At which pressure does the volume per atom of LaZn2 (Imma) equal 19.60 Å³, within 0.10 Å³? The question is answered by PBEsol calculations in VASP. The setting can take only the values 0, 2, 4 and 6 GPa, and no others are available for calculation.

The search begins at 0 GPa, where the result is 21.10 Å³. At this stage the result was too high. It is known that pressure lowers the volume per atom. Accordingly, the search moved to 4 GPa, where the calculated value was 19.54 Å³. This satisfies the tolerance. In total the search comprised two runs. An interpolation between the runs gives about 3.85 GPa for exactly 19.60 Å³.